The aim is to find the share of Na replaced by Li at which Na6ZnGa2 (C2/m) has a formation energy of −0.0092 eV/atom, to within 0.0080 eV/atom. Each trial setting is calculated with PBEsol using VASP. Runs are available at 0, 33.3, 50, 83.3 and 100 % and at no other settings.

The search opens with a run at 83.3 %, which gives −0.1247 eV/atom. The result is too low, but a single run says nothing about which way to go. A second run at 100 % gives −0.1706 eV/atom.

Since the last step took us away from the target, the next setting is 50 %, on the other side. It gives −0.0332 eV/atom. The last step did not go far enough, although its direction was right. A run further along, at 33.3 %, yields −0.0101 eV/atom. This is within the tolerance, so the search is complete.